Which of the crystals that contain scandium has the wanted effective electron mass

The goal is an effective electron mass of 0.20 mₑ, with a tolerance of 0.05 mₑ, among 11 crystals that contain scandium. We work through them one by one with PBEsol calculations in VASP.

From earlier calculations, we already know the band gap of each candidate:

```
candidate    structure  band gap (eV)
LaScAl2O6         Imm2            3.7
ScAl3In4N8          Pm            1.0
La2ScAlO6       P4/mbm            3.4
YSc2Ga2N5         R-3m            0.9
LaSc5GaN7           Cm            0.4
ScGa3O6          P-3m1            2.4
LaScO3          P2_1/m            3.8
LaLuSc2O6          R32            3.7
ScAlSi2O7           C2            4.7
Sc2Al2GaSb5       Imm2            0.7
YScGaN3           Cmmm            0.4
```

So for crystals that contain scandium, the earlier results suggest a rule: when the band gap is larger, the effective electron mass is mostly larger too. We use that to pick candidates. We start with LaScO3, and its effective electron mass comes out at 0.74 mₑ. We're over the target, so the next candidate should have a smaller band gap. ScGa3O6 has 2.4 eV, and it comes out at 0.29 mₑ. Since that's too high, we look for a smaller band gap. For ScAl3In4N8 the band gap is 1.0 eV, and the result is 0.18 mₑ. That meets the target of 0.20 mₑ within the tolerance, so this crystal is the answer. The search took three runs.